Which of 9 crystals with the half-Heusler structure that contain antimony has an effective hole mass of 0.25 mₑ, within 0.03 mₑ? We calculate the effective hole mass with r2SCAN in GPAW, one candidate at a time. From earlier calculations, the candidates have the following band gaps:

```
candidate  band gap (eV)
ScPdSb              0.34
TiCoSb              1.21
YNiSb               0.41
ScNiSb              0.36
NbFeSb              0.75
ScPtSb              0.73
TaFeSb              1.07
ZrCoSb              1.23
LuNiSb              0.31
```

Among crystals with the half-Heusler structure that contain antimony, earlier results show that a larger band gap mostly goes with a larger effective hole mass. This guides the choice.

We start with NbFeSb. Its effective hole mass comes out as 0.92 mₑ. The value is too high. Next comes LuNiSb, with a smaller band gap of 0.31 eV, and it gives 0.21 mₑ. The last two results, joined by a straight line, call for a band gap near 0.33 eV. Among the candidates left, ScPdSb at 0.34 eV comes nearest and gives 0.27 mₑ. This crystal meets the target of 0.25 mₑ. The search ends after three runs.